Target: a band gap of 3.083 eV for Al3Ga3WO12 (R3), give or take 0.005 eV. The setting to find is the pressure. Calculations are done with PBEsol in VASP 6.6.1. The available settings are 0, 3, 6 and 9 GPa. There are no runs at any other setting.

First run, at 0 GPa: 3.047 eV. We started at one end of the settings and landed too low. So the search continues on the only side left, with 3 GPa, giving 3.084 eV. Inside the tolerance. The search finishes after two runs.